# Locating the biaxial strain in the (0001) plane at which Ga2SeS (P-6m2) reaches a target mean nearest-neighbour distance

Using GPAW with LDA, we locate the biaxial strain in the (0001) plane at which Ga2SeS (P-6m2) reaches a mean nearest-neighbour distance of 2.374 Å to within 0.001 Å. The available settings are limited to -3.6, -2.4, -1.2 and 0 %.

Our starting point is -2.4 %, with a result of 2.364 Å. The current value is too low. Since stretching a crystal usually moves its atoms apart, the next run uses 0 % and gives 2.383 Å.

A linear estimate from the last two runs places the target near -1.1 %. We run the closest available setting, -1.2 %, and obtain 2.374 Å. This value is within the tolerance, which ends the search.